### Search of crystals of the CsCl type for a set value of Drude plasma energy

This section records a search among 8 crystals of the CsCl type for one with a Drude plasma energy of 4.14 eV, with a tolerance of 0.10 eV. Candidates are calculated one after another with LDA using FLEUR. The structures used had previously been relaxed with PBE.

The table below gives the Fermi velocity of each candidate, taken from earlier calculations.

| candidate | mean Fermi velocity (×10⁵ m/s) |
|---|---|
| GaNi | 6.7 |
| YMg | 2.8 |
| InRh | 3.9 |
| GaRu | 4.7 |
| GaCo | 2.7 |
| YZn | 2.9 |
| TiRu | 6.4 |
| AlRh | 5.4 |

The choice is guided by earlier results for crystals of the CsCl type: within that group, those with a higher Fermi velocity mostly show a higher Drude plasma energy.

1. The first calculation, for GaRu, yields 7.39 eV.
2. The result is above the target, which points to a crystal with a lower Fermi velocity. GaCo, whose Fermi velocity is 2.7 ×10⁵ m/s, gives 4.16 eV.

This crystal matches the target within the tolerance and is the one sought.